## Finding the pressure at which HfTiSiGeO8 (I-4m2) reaches a chosen lattice parameter c

The task is to find the pressure at which HfTiSiGeO8 (I-4m2) has a lattice parameter c of 6.06 Å, allowing a deviation of 0.01 Å. To do so, we perform calculations with PBEsol in VASP. It should be kept in mind that runs are possible at 0, 5, 10 and 20 GPa and at no other settings.

To begin with, we try 0 GPa, and the result is 6.17 Å. The value so far is too high. We know that pressure usually shortens the lattice parameters, so the next setting to try is 5 GPa. It gives 6.14 Å. Assuming a straight line through the two most recent points, we expect the target at about 18.3 GPa. The run at 20 GPa, the nearest available setting, gives 6.07 Å. With this result the target is met within the tolerance. In total the search required three runs.